The aim is to find the pressure at which the minimum direct gap of H2SeC4N (P2_1/c) reaches 2.67 eV, within 0.01 eV. This is determined with LDA calculations in VASP 6.6.1. Structural relaxation had been carried out beforehand with HSE06+D3. Runs are available at 0, 0.5, 1 and 1.5 GPa and at no intermediate or further settings.

The first calculation is done at 0 GPa and gives 2.74 eV. With the first run at the edge of the range giving too high a value, the search could only move in one direction. 0.5 GPa was therefore used next and gave 2.71 eV. A straight line through the last two runs reaches the target at about 1.17 GPa. The nearest available setting is 1 GPa, which gives 2.67 eV. This meets the target: at 1 GPa, the value is 2.67 eV.